### HfSi (Pnma): adjusting thickness of a film with (100) faces to reach a given mean nearest-neighbour distance

At what thickness of a film with (100) faces does the mean nearest-neighbour distance of HfSi (Pnma) reach 2.532 Å, within 0.001 Å? We answer this with MACE-MPA-0 calculations in MACE. The settings open to us are limited to 3.4, 6.8, 10.2 and 13.6 Å.

At 10.2 Å the result is 2.538 Å. Too high, but a single run gives no direction, so we added a run at 13.6 Å. It gives 2.544 Å. This went in the wrong direction. Turning to the other side, the run at 6.8 Å gives 2.532 Å. That falls within the tolerance, which ends the search after three runs.